Using PySCF with PBE0, we determine the biaxial strain in the (001) plane at which the band gap of GePbSeS (Pm) comes to 1.78 eV, allowing a tolerance of 0.02 eV. All structures used here were relaxed beforehand with rev-vdW-DF2. Runs are limited to -2.4, -1.2, 0, +1.2 and +2.4 %, and no intermediate settings are available.

Starting at +1.2 %, we obtain 1.88 eV. As the result is too high and the direction of change is not yet known, a second calculation follows at 0 %. It yields 1.78 eV. This agrees with the target of 1.78 eV within the tolerance, and the search ends after two runs.